## Search of films that contain arsenic for a given electron affinity

Which of 14 films that contain arsenic has an electron affinity of 3.85 eV, within 0.03 eV? Candidates are calculated one by one with PBE in VASP 6.6.1.

Band gap of the candidates, from earlier calculations:

\begin{tabular}{lrrr}
\hline
candidate & crystal structure & film & band gap (eV) \\
\hline
GaInAsN(11-20) & R3m & 3.8 Å & 1.62 \\
AlAs(110) & – & 10 Å, As at the surface & 0.82 \\
Ga2SbAs(11-20) & P3m1 & 8.5 Å & 1.08 \\
CuAsS(100) & Pnma & 11.4 Å & 0.23 \\
Al4SbAsP2(010) & Cm & 6.1 Å & 0.21 \\
MgSiAs2(010) & Pna2\_1 & 4.2 Å & 1.40 \\
Ga5As2P3(100) & I-4m2 & 7.9 Å & 1.14 \\
Al2InSb2As(010) & Cm & 8.7 Å & 0.93 \\
AlInSbAs(11-20) & R3m & 3.9 Å & 1.09 \\
In5As4P(11-20) & R3m & 4.3 Å & 1.57 \\
Al2BiAs(11-20) & R3m & 8.6 Å & 0.74 \\
Ga2In3As5(100) & I-4m2 & 6.4 Å & 0.37 \\
AlGa3SbAs3(11-20) & P3m1 & 8.3 Å & 1.14 \\
Al2Ga2AsP3(11-20) & R3m & 9.8 Å & 0.98 \\
\hline
\end{tabular}

Guide for the selection: in earlier results for films that contain arsenic, band gaps and electron affinities mostly move in opposite directions. Starting point Ga2In3As5(100), result 4.48 eV. Result too high. Next candidate AlInSbAs(11-20), band gap 1.09 eV, larger than before. Result 3.86 eV. The result is close enough to 3.85 eV, so this crystal is the one. Search finished.